How to pick, from crystals of the CsCl type that contain cobalt, a crystal with a chosen density of states near the Fermi level

Our question: among 9 crystals of the CsCl type that contain cobalt, which one has a density of states near the Fermi level of 0.39 states/eV per atom, to within 0.05 states/eV per atom? Each candidate is calculated separately with WC in FLEUR. The geometry of each crystal comes from an earlier relaxation with PBEsol, a separate method.

The table below gives the mean atomic mass of each candidate, which we know beforehand.

| candidate | mean atomic mass (u) |
|---|---|
| TiCo | 53.4 |
| ZnCo | 62.2 |
| GaCo | 64.3 |
| CoW | 121.4 |
| MnCo | 56.9 |
| CoPt | 127.0 |
| AlCo | 43.0 |
| CoNi | 58.8 |
| CoPd | 82.7 |

Earlier results tell us something helpful about crystals of the CsCl type that contain cobalt: those with a higher mean atomic mass mostly have a higher density of states near the Fermi level. We let this guide the search.

1. We start with GaCo. The calculation gives 0.59 states/eV per atom.
2. To bring the value down toward the target, we try TiCo, with a lower mean atomic mass of 53.4 u. The result is 1.07 states/eV per atom.
3. Against our expectation, TiCo gives a result further from the target. Clearly more than the mean atomic mass matters here, and we carry on. We are above the target, so we go to AlCo, whose mean atomic mass of 43.0 u is lower. This gives 0.40 states/eV per atom.

This crystal matches the target closely enough, and the search is complete.